The task is to find, among 14 crystals that contain sulfur, a crystal with a transverse speed of sound of 2.0 km/s, to within 0.1 km/s. Each candidate is calculated separately with PET-MAD-S 1.6 in UPET. Earlier calculations give the mean nearest-neighbour distance for every candidate. These values are collected in the following table.

```
candidate     structure  mean nearest-neighbour distance (Å)
Cd6Te2Se3S         C2/m                                 2.79
Li2In2SeS3           C2                                 2.46
SnPb5Se3S3           Cm                                 2.98
TiCu4GeS6            Cm                                 2.26
Cd2HgS3            P3m1                                 2.55
Be2InCuS4         I-42m                                 2.20
ZnCu2SnSe2S2       Fmm2                                 2.36
ZnCu2SiSe3S          P1                                 2.27
ZrTiCS              R3m                                 2.32
ZnSnSeS          P4/mmm                                 2.76
PbS           rock salt                                 2.99
CdHg2S3            P3m1                                 2.56
MoTeS             F-43m                                 2.52
Zn8Te3Se3S2          Pm                                 2.44
```

Among crystals that contain sulfur, a larger mean nearest-neighbour distance has mostly gone with a lower transverse speed of sound in earlier results. The search uses this to choose candidates.

We start with ZrTiCS and obtain a transverse speed of sound of 4.5 km/s.

We need a lower value and therefore a larger mean nearest-neighbour distance. The next candidate, PbS (2.99 Å), yields 1.9 km/s.

This crystal is the one that was looked for, and the search ends.